The question addressed is which biaxial strain in the (001) plane brings the band gap of AlGa2As3 (Imm2) to 0.682 eV, within 0.020 eV. Answers are obtained from PBEsol calculations carried out in GPAW 26.7.0. Calculations are available only at the following settings: -1.6, -0.8, 0, +0.8 and +1.6 %.

The first run, at 0 %, gives 0.860 eV. The value is too high. Since one run alone does not indicate the direction, a further calculation is performed at +1.6 %. It yields 0.636 eV. The target lies between the results at 0 % and +1.6 %, so the next run is made at +0.8 %, between the two. It gives 0.750 eV. Although 0.682 eV lies between the results for +0.8 % and +1.6 %, which are adjacent among the available settings, neither result falls within the tolerance. Of the two, +1.6 % comes closest, with 0.636 eV. Interpolating linearly gives an estimate of about +1.28 %.